### Pressure needed for a given band gap in BiFeO3 (R3c)

The band gap of BiFeO3 (R3c) is to be brought to 0.56 eV, within 0.02 eV, by varying the pressure. Each run is a PBEsol calculation in the unnamed plane-wave code. Runs are possible only at the following settings: 0, 2.5, 5, 7.5 and 10 GPa.

A first run at 0 GPa yields 0.85 eV.
With the first run at the edge of the range already too high, the remaining candidates all lie on one side. The next is 2.5 GPa, with 0.76 eV.
By a straight line through the last two points, the target lies at about 8.1 GPa. 7.5 GPa is nearest and gives 0.57 eV.
This matches the target of 0.56 eV within the tolerance, so the search ends after three runs.

The table lists every run, in order of execution.

| pressure (GPa) | band gap (eV) |
|---|---|
| 0 | 0.85 |
| 2.5 | 0.76 |
| 7.5 | 0.57 |